The task is to find out at which biaxial strain in the (10-10) plane the density of MnCO3 (R-3c) equals 3.65 g/cm³, within 0.01 g/cm³, using calculations with r2SCAN in VASP 6.6.1. For this question, the runs are limited to -1, 0, +1 and +2 %. Other settings cannot be computed here.

The first run, at 0 %, gives 3.74 g/cm³. So far the value is too high. Here some physics helps: stretching a crystal usually lowers its density. Following that, we try +1 % and get 3.70 g/cm³.

A straight line through the last two runs reaches the target at about +2.3 %. The nearest setting available is +2 %, and it gives 3.65 g/cm³. With 3.65 g/cm³ at +2 %, we have reached the target of 3.65 g/cm³, after three runs.